Selection of a crystal with a required formation energy from crystals that contain hafnium

The aim is to identify, among 10 crystals that contain hafnium, one whose formation energy equals −0.6650 eV/atom within 0.0300 eV/atom. Each candidate is calculated separately in VASP using PBEsol. The volume per atom of each candidate is known from earlier calculations and is listed below.

| candidate | structure | volume per atom (Å³) |
|---|---|---|
| HfNbRuN3 | P3m1 | 10.36 |
| HfTaNb2N4 | P2/m | 10.70 |
| HfSnS4 | I-4 | 27.66 |
| HfTa2PbSe8 | Cm | 27.98 |
| ZrHf2C3 | I4/mmm | 12.38 |
| HfNb2CN2 | I4/mmm | 11.00 |
| Hf2P | P-62m | 17.36 |
| HfVIrWO8 | Pmmm | 11.14 |
| HfTiSi | P4/nmm | 16.72 |
| Hf2VB6 | R-3m | 9.13 |

In earlier results for crystals that contain hafnium, those with a larger volume per atom have, for the most part, a higher formation energy. The selection of candidates takes this into account. Calculated first, HfVIrWO8 gives a formation energy of −2.1477 eV/atom. Too low. The search turns to HfSnS4, whose volume per atom of 27.66 Å³ is larger, and finds −0.7361 eV/atom. With the value too low, HfTa2PbSe8 is chosen next for its larger volume per atom of 27.98 Å³. The calculation returns −0.5968 eV/atom. The search ends here without a match. Judging by the results obtained so far and by the rule that guided the search, the crystal sought should have a volume per atom between 27.66 Å³ and 27.98 Å³, yet none of the candidates not yet computed falls within that interval. The closest value found was that of HfTa2PbSe8, at −0.5968 eV/atom.